Goal: an electron affinity of 7.28 eV, within 0.20 eV, among 11 films with (11-20) faces that contain oxygen. Method PBE0@PBE, program GPAW, one crystal per run. Structures relaxed beforehand with PBEsol.

Candidates with their band gap, as calculated before:

```
candidate,crystal structure,film,band gap (eV)
LiBiO3(11-20),R-3c,10.8 Å,1.95
Al2O3(11-20),R-3c,9.6 Å,5.80
Sr2SO(11-20),R-3m,7.8 Å,3.96
KBrO3(11-20),–,"12 Å, O at the surface",6.30
Li2Ga2S3O(11-20),–,"8 Å, O at the surface",4.16
CdSnO3(11-20),R-3,8.2 Å,3.30
MgZnO2(11-20),P3m1,4.9 Å,4.76
MgGeO3(11-20),R-3,9.9 Å,5.13
LiTaO3(11-20),R3c,7.7 Å,5.67
NaNbO3(11-20),R3c,8.2 Å,5.41
BeO(11-20),wurtzite,8.1 Å,8.33
```

Previous results for films with (11-20) faces that contain oxygen: larger band gap, mostly smaller electron affinity. Used to order the candidates. Start with Sr2SO(11-20): 1.35 eV. This is too low, so the next candidate has a smaller band gap: LiBiO3(11-20), with 1.95 eV. It gives 7.15 eV. This crystal fits. No further candidates checked.